Task: find the biaxial strain in the (0001) plane at which the volume per atom of MoS2 (P6_3/mmc) reaches 17.59 Å³, within 0.06 Å³. We answer this with PBE+D3(BJ) calculations in GPAW 26.7.0. Only the settings -2, -1, 0, +1 and +2 % can be used for the runs.

First we calculate at 0 %. This gives 17.26 Å³. So far the result is too low. We use a known fact here: stretching a crystal usually gives it more volume. This points to +1 %, which gives 17.55 Å³. This is close enough to 17.59 Å³. We stop after two runs.